Dependence of the density of NbBiTe4 (Pmn2_1) on the share of Te replaced by Se

This section determines the share of Te replaced by Se that brings the density of NbBiTe4 (Pmn2_1) to 6.935 g/cm³, to within 0.030 g/cm³, using LDA as implemented in SIESTA. Calculations are available only at the settings 0, 25, 62.5, 87.5 and 100 %.

A first calculation at 25 % gives a value of 7.261 g/cm³. The first result exceeds the target. To learn which way the value changes, a second run is made at 0 %, and it yields 7.446 g/cm³.

A linear estimate from the last two results places the target near 69 %. The closest setting that can be used is 62.5 %, and it yields 6.919 g/cm³. This meets the target of 6.935 g/cm³ within the tolerance, and the search concludes after three runs.